# Matching a target effective hole mass within crystals that contain niobium

The aim is to find, among 9 crystals that contain niobium, a crystal with an effective hole mass of 1.64 mₑ, to within 0.07 mₑ. Each candidate is calculated in turn with SCAN in VASP. Earlier calculations give the minimum direct gap of each candidate:

\begin{tabular}{lrr}
\hline
candidate & structure & minimum direct gap (eV) \\
\hline
ScNbO4 & Cmmm & 2.66 \\
NbAg3Se4 & P-43m & 1.93 \\
Nb2MoO8 & Cmm2 & 2.05 \\
BaNbAsO6 & P312 & 2.46 \\
Nb2Pb4O9 & P-3m1 & 2.86 \\
NaLiTaNbO6 & R3 & 3.74 \\
SrNbAsO6 & P312 & 2.76 \\
LiTaNbHO6 & R3 & 3.65 \\
NaNbN2 & R-3m & 1.42 \\
\hline
\end{tabular}

Among crystals that contain niobium, a larger minimum direct gap has mostly gone with a larger effective hole mass in earlier results. This guides which candidate I try next. My first run is for Nb2Pb4O9. The effective hole mass is 1.50 mₑ. That is too low, so I turn to a crystal with a larger minimum direct gap: LiTaNbHO6, at 3.65 eV. It gives 1.68 mₑ. LiTaNbHO6 gives 1.68 mₑ, close enough to 1.64 mₑ. That took two runs in all.